Goal: find the thickness of a film with (100) faces at which ZrO2 (P4_2/nmc) has a mean nearest-neighbour distance of 2.02 Å, give or take 0.01 Å. Method: MACE-MPA-0 in MACE. The settings we could run are 3.6, 7.2, 10.8 and 14.3 Å. Nothing in between was computed.

The first calculation, at 7.2 Å, gives 2.05 Å. The value is above the target, but one run says nothing about the slope. A second run at 14.3 Å gives 2.07 Å. Wrong direction. Going to the other side, at 3.6 Å, gives 2.02 Å. That is within the tolerance, so the search stops here.